The pressure at which Pd (fcc) reaches the wanted mean nearest-neighbour distance

In this part we want to find the pressure at which the mean nearest-neighbour distance of Pd (fcc) reaches 2.7717 Å, within 0.0020 Å. To answer this we ran calculations with PET-OMat-S in UPET. Only the settings 0, 1.5, 3 and 6 GPa were possible for the runs.

At 0 GPa, the result is 2.7883 Å. Our current value is too high. From physics we expect that pressure usually brings the atoms closer together. Following that, we chose 1.5 GPa, and it gave 2.7798 Å. From a straight line through the last two runs we expect the target at about 2.9 GPa. The nearest setting is 3 GPa, giving 2.7716 Å. We stopped here, since this result is within the tolerance. In total the search took three runs.